The electron affinity of films with (010) faces and the search for a wanted value

Which of 14 films with (010) faces has an electron affinity of 2.34 eV, within 0.10 eV? Calculations with HSE06@PBE in GPAW 26.7.0 answer this, one candidate at a time. All structures had first been relaxed with r2SCAN, and the present calculations were carried out on these relaxed structures.

Earlier calculations provide the band gap for every candidate, as collected below.

```
candidate        crystal structure    film  band gap (eV)
GeSnO4(010)                   Cmmm  10.0 Å          2.539
Li3Al2GaO6(010)               C2/m  12.8 Å          5.168
Al2GaAs3(010)                 Imm2  18.3 Å          1.612
CaLiN(010)                    Pnma   7.3 Å          1.659
PbSO3(010)                  P2_1/m   5.3 Å          4.434
LiInSe2(010)                Pna2_1   8.4 Å          2.793
Ge2SnN4(010)                P2_1/m   6.4 Å          1.690
MgCd2Te2Se(010)                 Cm   4.5 Å          3.032
AlIn2Sb3(010)                 Imm2  20.3 Å          1.143
SrCaZn4P4(010)                C2/m   4.0 Å          2.336
YNbO4(010)                    Imm2  13.2 Å          5.471
KSeCN(010)                    Pbcm  10.0 Å          4.601
Zn5HgTe6(010)                   Cm  19.5 Å          1.877
CaH2(010)                     Pnma   5.4 Å          4.279
```

Earlier results for films with (010) faces show that those with a larger band gap mostly have a smaller electron affinity. This guides the choice among the candidates. For the first candidate, GeSnO4(010), the electron affinity is found to be 5.92 eV. As the last result is too high, we move to YNbO4(010), whose band gap is larger at 5.471 eV, and obtain 2.38 eV. With this value inside the tolerance, the crystal in question has been found.